We have 13 crystals of three elements to choose from. We want one with a density of 2.892 g/cm³, give or take 0.400 g/cm³. Each candidate is calculated in turn with HISS+SOC in the unnamed code.

For each candidate we already know the mean atomic mass. The table lists it.

```
candidate         mean atomic mass (u)
Ta6CN2 (P-31m)                  125.08
Mg5ZnTe6 (P-31m)                 79.38
GeSn3O8 (Cmmm)                   46.40
MgGeP2 (I-42d)                   39.72
TiTaN (P4/nmm)                   80.94
Zr6TeSe5 (P-62m)                 89.15
GaCuS2 (I-42d)                   49.35
TaAlN (P4/nmm)                   73.98
W3MoN4 (P-6m2)                   87.94
MgBi2O6 (C2/m)                   59.81
Co2Sn3Pb (Fmm2)                 113.53
Zr3Te2Se (Cmcm)                 101.31
ZrV2C (Cmcm)                     51.28
```

We can lean on earlier results for crystals of three elements. In those, crystals with a higher mean atomic mass mostly had a higher density. The choice follows this trend.

1. We begin with TaAlN and get 9.303 g/cm³.
2. We are above the target. So we look for a lower mean atomic mass. MgGeP2, at 39.72 u, gives 3.035 g/cm³.

It meets the target within the tolerance. We have found our crystal.